Matching a required maximum zone-centre phonon frequency without LO shift among crystals that contain iron

Task: find which of 15 crystals that contain iron has a maximum zone-centre phonon frequency without LO shift of 302.8 cm⁻¹, within 10.0 cm⁻¹. Maximum zone-centre phonon frequency without LO shift is calculated one candidate at a time with MACE-MPA-0 in MACE.

The candidates and their mean nearest-neighbour distances, from earlier calculations:

| candidate | structure | mean nearest-neighbour distance (Å) |
|---|---|---|
| SrFeSnBi | I4/mmm | 2.974 |
| AlFe3N4 | R3m | 1.845 |
| ScFePd | Imma | 2.656 |
| Fe2Ni3 | I4/mmm | 2.503 |
| MnFe2Ni5 | Cmmm | 2.509 |
| Fe2Ni6Pd3Pt | Pmm2 | 2.568 |
| FeSb | NiAs type | 2.605 |
| ZnFe3N | Pm-3m | 2.042 |
| CrFeNi3Pt3 | P-4m2 | 2.615 |
| Mn3GaFe3Ge | P4mm | 2.559 |
| FeCoNiPd | Pmmm | 2.584 |
| ZnGaFe6 | P2/m | 2.499 |
| FeSi3 | Fm-3m | 2.515 |
| Fe9NiPd2 | P4/mmm | 2.523 |
| Fe2CuAuP2 | P-4m2 | 2.304 |

Earlier results for crystals that contain iron mostly pair a larger mean nearest-neighbour distance with a lower maximum zone-centre phonon frequency without LO shift. The next candidate is chosen on that basis.

Fe9NiPd2 is calculated first and gives 252.2 cm⁻¹. Fe2CuAuP2 follows, chosen for its smaller mean nearest-neighbour distance of 2.304 Å. Result: 306.1 cm⁻¹. The target is met within the tolerance, and this crystal ends the search.